The lattice parameter c of ScAlN2 (P3m1) is to reach 5.363 Å, within 0.002 Å, by a suitable choice of share of Al replaced by Cd. Calculations with SevenNet-0 in SevenNet 0.13.0 find it. The available settings are limited to 0, 11.11, 16.67 and 25 %.

We begin at 25 % and obtain 4.415 Å. Result of the first run: too low, at the end of the range. Hence the search continues on the one remaining side, with 11.11 %, which gives 5.358 Å. The last step pointed the right way but stopped short. At 0 %, further on, the result is 5.362 Å. The result meets the target 5.363 Å within the tolerance, so no further run is needed.

The following table summarizes every run described above, in order.

\begin{tabular}{lr}
\hline
share replaced (\%) & c (Å) \\
\hline
25 & 4.415 \\
11.11 & 5.358 \\
0 & 5.362 \\
\hline
\end{tabular}